Selecting among crystals that contain carbon by their minimum direct gap

Using vdW-DF2 in VASP 6.6.1, we went through 8 crystals that contain carbon one candidate at a time, looking for one with a minimum direct gap of 4.67 eV, within 0.10 eV.

Earlier calculations give the formation energy for every candidate, as summarised in the following table.

| candidate | structure | formation energy (eV/atom) |
|---|---|---|
| SeCO | R3m | −0.531 |
| Se2C | Pa-3 | 0.506 |
| Si7SnC8 | F-43m | −0.051 |
| CO2 | Pa-3 | −1.542 |
| Si7GeC8 | F-43m | −0.169 |
| TiSiC2 | P-4m2 | −0.186 |
| Si7PbC8 | F-43m | 0.075 |
| CSO | R3m | −0.796 |

We are guided by earlier results for crystals that contain carbon, in which a higher formation energy mostly came with a smaller minimum direct gap.

For Se2C, the first candidate, we obtain 2.41 eV.

The value lies below the target, so we move to TiSiC2, whose lower formation energy of −0.186 eV/atom should help. It gives 0.49 eV.

TiSiC2 does not follow the rule of thumb: its result lies further from the target, so the formation energy is not the whole story. The search continues. To bring the result up, we pick a crystal with a lower formation energy, namely CO2 (−1.542 eV/atom), and obtain 6.44 eV.

The result exceeds the target, which points to a higher formation energy. We therefore take CSO (−0.796 eV/atom) and obtain 4.67 eV.

That result lies within the tolerance, which makes this crystal the one sought. The search took four runs in total.